The task: find, among 10 crystals that contain carbon, a crystal whose formation energy equals 0.420 eV/atom to within 0.020 eV/atom. LDA calculations in GPAW 26.7.0 handle one candidate at a time.

From earlier calculations we already know the volume per atom of every candidate. The table collects these values.

```
candidate          volume per atom (Å³)
Ti2GeSnC2 (P3m1)                 15.889
Si3GeC2 (P3m1)                   12.736
Ge8Sn3C (Pm)                     22.691
CaC2 (C2/m)                      15.072
Si3Ge5Pb3C (P3m1)                23.283
Ta2AlC3 (Cmcm)                   10.321
Ga4C (P-43m)                     15.459
W6C5 (C2/m)                      10.552
Si2Ge2SnC (P3m1)                 17.479
CaC2 (I4/mmm)                    14.850
```

Earlier results on crystals that contain carbon guide the search. In that group, crystals whose volume per atom is larger mostly have a higher formation energy.

We start with Si3GeC2, which gives 0.061 eV/atom. We need a larger volume per atom and take Ge8Sn3C, with 22.691 Å³. It returns 0.247 eV/atom. That is too low, so we take a crystal with a larger volume per atom: Si3Ge5Pb3C, with 23.283 Å³. It gives 0.441 eV/atom. After three runs, the search stops short of the target of 0.420 eV/atom. Together, the rule and the results place the volume per atom between 22.691 Å³ and 23.283 Å³, but no untried candidate lies in that interval. Si3Ge5Pb3C comes closest, at 0.441 eV/atom.